This search looks for the share of In replaced by Ga that brings the lattice parameter c of ScIn3O6 (R3) to 14.507 Å (tolerance 0.040 Å). Calculations use WC in SIESTA. The available settings are limited to 0, 33.3, 66.7 and 100 %, and the answer must be sought among these.

First run at 66.7 %: 13.802 Å.

Below target. A second run at 100 % should show the direction. It gives 13.679 Å.

Wrong direction. We switched to 33.3 % on the other side and got 14.183 Å.

Right direction, not far enough yet. Next is 0 %: 14.507 Å.

That matches 14.507 Å within the tolerance. Search finished.

Below is the full list of runs described above, kept in run order.

| share replaced (%) | c (Å) |
|---|---|
| 66.7 | 13.802 |
| 100 | 13.679 |
| 33.3 | 14.183 |
| 0 | 14.507 |